## Finding the biaxial strain in the (001) plane at which SiGe6Sn (Cm) reaches the wanted density

To see where the density of SiGe6Sn (Cm) comes to 5.056 g/cm³ within 0.020 g/cm³, I varied the biaxial strain in the (001) plane and calculated each case with PBEsol in GPAW. Runs are possible only at -3, -1.5, 0, +1.5 and +3 %.

The first calculation was at -1.5 %. It came out at 5.162 g/cm³. The value so far was too high. Since stretching a crystal usually lowers its density, I knew which side to go to, and the next run at +1.5 % gave 4.962 g/cm³. A linear estimate from the two latest runs gives about +0.1 %. The nearest available setting is 0 %, and there the result was 5.060 g/cm³. This meets the target of 5.056 g/cm³ within the tolerance, and I ended the search after three runs.